Selection among crystals that contain platinum by density

A crystal with a density of 10.01 g/cm³ within 0.30 g/cm³ is sought among 13 crystals that contain platinum. The calculations, performed one candidate at a time, employ MACE-MPA-0 in MACE.

For every candidate, the mean atomic mass is available beforehand and is summarized in the table.

```
candidate,structure,mean atomic mass (u)
AlNi2Cu4Pt,R-3m,74
Pt6SiGe2,P-62m,149
Fe2Ni9Pt,Cmmm,70
Pt6Si2Ge,P31m,144
Al5NiCuPt2,P3m1,72
Ti4Pt4Sn3Pb,P-43m,128
Pt3RuSi3Ge,R3,105
ErPt2Si2,I4/mmm,123
Ni6PtRuSi8,Pm,55
NiAgPt2,P4/mmm,139
Rb2PtBr6,Fm-3m,94
CoCuPt,P3m1,106
Ni5Pd2Pt,Cmmm,88
```

The choice of the next candidate is informed by earlier results for crystals that contain platinum, in which the density tends to be higher where the mean atomic mass is higher.

Calculation of the density of Pt3RuSi3Ge, the first candidate, gives 12.17 g/cm³.

This result is too high, so a crystal with a lower mean atomic mass is chosen next: Ni5Pd2Pt, with a mean atomic mass of 88 u. It gives 11.41 g/cm³.

A linear estimate from the two most recent results suggests a mean atomic mass of approximately 57 u. The nearest remaining candidate is Ni6PtRuSi8, with 55 u, which yields 7.10 g/cm³.

From a straight line through the last two results, a mean atomic mass of about 77 u is expected to meet the target. The remaining candidate nearest to this is AlNi2Cu4Pt, at 74 u, giving 9.94 g/cm³.

With this result, the desired crystal has been found after four runs in total.